Using optB86b-vdW in VASP, the density of InAgO2 (R-3m) is calculated at several values of the strain along [1-100] under uniaxial stress until it comes to 7.08 g/cm³, within 0.01 g/cm³. Only the following settings can be run: -2.4, -1.2, 0, +1.2 and +2.4 %.

We start at -2.4 % and obtain 7.16 g/cm³. Current value: too high. Because stretching a crystal usually lowers its density, the search moves toward 0 %. Result: 7.08 g/cm³. Since this lies within the tolerance, the setting is accepted and the search ends.